For Fe (fcc), the share of Fe replaced by Mn is sought that gives a transverse speed of sound of 3.0 km/s to within 0.1 km/s. Each setting is evaluated with PET-OMAD-S in UPET. Calculations are available only at 0, 25, 50, 75 and 100 %, so the question can be answered only for these settings.

At 50 %, the initial calculation yields 4.1 km/s.

A second run at 100 % serves to find the direction, as the first value is too high. This run yields 3.0 km/s.

The result is close enough to the target value of 3.0 km/s, so the search ends after two runs.